**Setting the strain normal to the plane of AgI (zinc blende) through the biaxial strain in the (001) plane**

The aim here is to find the biaxial strain in the (001) plane that gives AgI (zinc blende) a strain normal to the plane of -2.012 % within 0.500 %. All calculations were done with PBE in VASP. Only -3, -1.5, +1.5 and +3 % can be used as settings.

I started at +3 %, which gives -4.753 %. I found the value to be too low. As a crystal that is stretched in a plane usually gets thinner across it, the next setting to try was +1.5 %, and it gave -2.351 %. The value is within the tolerance, so the search was complete after two runs.